### BiClO (P4/nmm): setting the band gap by pressure

The task: find the pressure at which the band gap of BiClO (P4/nmm) comes to 2.592 eV, within 0.006 eV. The runs use LDA in GPAW. The choice of settings is fixed. Calculations can be done at 0, 2, 4 and 6 GPa, and at no other values.

The search begins at 0 GPa, with a result of 2.495 eV. The first run used the setting at one end of the range. Its result was too low. Only settings on one side remain, so 4 GPa comes next. It gives 2.589 eV. This is within the tolerance. The search ends.